# Target mean nearest-neighbour distance for AlBN2 (Cm): search over the biaxial strain in the (001) plane

At which biaxial strain in the (001) plane does the mean nearest-neighbour distance of AlBN2 (Cm) reach 1.578 Å, within 0.001 Å? We answer this with LDA calculations in CP2K. Only the settings -1, -0.5, 0, +0.5 and +1 % can be used.

We start at 0 %. The result is 1.575 Å.

The last result is too low, and stretching a crystal usually moves its atoms apart. The next setting is +0.5 %. It yields 1.577 Å.

The target is met within the tolerance, and the search is complete.